## Search over biaxial strain in the (010) plane for the target minimum direct gap of SnSiO4 (C2)

This search looks for the biaxial strain in the (010) plane at which the minimum direct gap of SnSiO4 (C2) comes to 2.35 eV, within 0.01 eV, using PBEsol in GPAW. Before these calculations, we relax all crystal structures with PBE. We can run calculations only at -2.4, -1.2, 0, +1.2 and +2.4 %.

The first run, at 0 %, gives 2.40 eV. This is too high, and one run does not show which way to move, so the second run goes to +1.2 %. It gives 2.35 eV. With the result inside the tolerance around the target of 2.35 eV, the search finishes after two runs.